### Adjusting thickness of a film with (110) faces to reach a chosen electron affinity in LiF (rock salt)

The question was at which thickness of a film with (110) faces the electron affinity of LiF (rock salt) came to 1.069 eV, within 0.006 eV. This was answered by PBEsol calculations in the unnamed plane-wave code. The runs were limited to 4.3, 9.9, 15.6 and 21.3 Å. No other settings were possible.

Run 1 was made at 21.3 Å and gave 0.953 eV. The first run had used a setting at one end of the range, and its result was too low. Only settings on one side were left, so 15.6 Å came next. It gave 0.954 eV. The change went toward the target but did not reach it. A run further on, at 9.9 Å, gave 0.957 eV. The last step went the right way but not far enough, so the next run was at 4.3 Å, further on. It gave 1.071 eV. The result lay within the tolerance, so the search stopped there.